# Picking a crystal by density among crystals of two elements

Which of 13 crystals of two elements has a density of 6.76 g/cm³, within 0.30 g/cm³? The density is calculated with PBE in VASP 6.6.1, one candidate at a time.

For every candidate, the mean atomic mass is already available:

| candidate | mean atomic mass (u) |
|---|---|
| BeSi (Amm2) | 18.55 |
| Sn3H2 (R-3m) | 71.63 |
| Sn3Te (Pm-3n) | 120.93 |
| LiSc3 (P-6m2) | 35.45 |
| Ta2Tl (cubic Laves) | 188.76 |
| IrSn3 (Cu3Au type) | 137.09 |
| MgO (Pmm2) | 20.15 |
| GaSb5 (P6/mmm) | 113.09 |
| B5P (I4mm) | 14.17 |
| As3O2 (Cmmm) | 51.35 |
| HfO2 (P1) | 70.16 |
| Au2W (Pn-3m) | 192.59 |
| Zr3Sb4 (P-43m) | 108.67 |

Earlier results for crystals of two elements show that those with a higher mean atomic mass mostly have a higher density, and this guides the choice. First, LiSc3 is calculated, giving 2.48 g/cm³. Too low. A higher mean atomic mass is needed, so GaSb5 (113.09 u) is next, giving 6.10 g/cm³. Taking a straight line through the last two points, the target falls at a mean atomic mass of about 127.25 u. Nearest among the rest is Sn3Te at 120.93 u, giving 6.84 g/cm³. Here the search ends, since this is the crystal we wanted.